We look for the pressure that brings the band gap of Rb2S (antifluorite) to 2.188 eV (tolerance 0.010 eV), calculating with PBEsol in Quantum ESPRESSO. Settings available for runs: 0, 1, 2 and 3 GPa. Intermediate values are not covered.

The search begins at 0 GPa, with a result of 2.000 eV. Since the first run already sat at the end of the range and fell short of the target, only settings on one side are left. Next is 1 GPa: 2.100 eV. A straight line through the two latest runs hits the target near 1.9 GPa, so the next run is at 2 GPa. It gives 2.183 eV. That meets the target of 2.188 eV: at 2 GPa, the result is 2.183 eV, after three runs.